How the biaxial strain in the (110) plane sets the minimum optical phonon frequency of TiN (rock salt)

At what biaxial strain in the (110) plane does the minimum optical phonon frequency of TiN (rock salt) reach 479.80 cm⁻¹, to within 3.00 cm⁻¹? Calculations with PBE in CP2K answer the question. Any answer has to come from a short list, since runs are available at -1.5, -0.75, +0.75 and +1.5 % and nowhere in between.

We begin at +1.5 %, which yields 458.06 cm⁻¹. The search began at an extreme setting, and the result came out too low. That leaves settings on one side only. Trying +0.75 % next gives 480.71 cm⁻¹. The result is within the tolerance, so the search finishes after two runs. If we interpolate between the runs, the setting for exactly 479.80 cm⁻¹ is about +0.780 %.